One by one, 11 crystals that contain lithium can be calculated with PBEsol in Quantum ESPRESSO. The question is which of them has a Grüneisen parameter of 2.307, within 0.040.

Earlier calculations give the bulk modulus of each candidate, as listed below.

```
candidate     structure  bulk modulus (GPa)
Li2AlPt           F-43m               91.29
Li3Sb             Fm-3m               33.98
LiAg2Ge         Heusler               80.92
Li2AgPb           F-43m               47.92
LiPd            WC type               94.84
LiGaTe2           I-42d               29.97
Li2AuGe           F-43m               71.80
LiAu3        Cu3Au type              130.67
LiBeP            P4/nmm               64.78
Li2Se      antifluorite               35.59
NaLiSe     half-Heusler               29.17
```

Earlier results for crystals that contain lithium show that those with a higher bulk modulus mostly have a larger Grüneisen parameter. This guides the choice of the next candidate.

1. The first candidate is LiBeP, with a Grüneisen parameter of 1.264.
2. The value is below the target, so the next choice is LiAu3, with a higher bulk modulus of 130.67 GPa, and it gives 2.290.

This crystal meets the target, and the search stops here.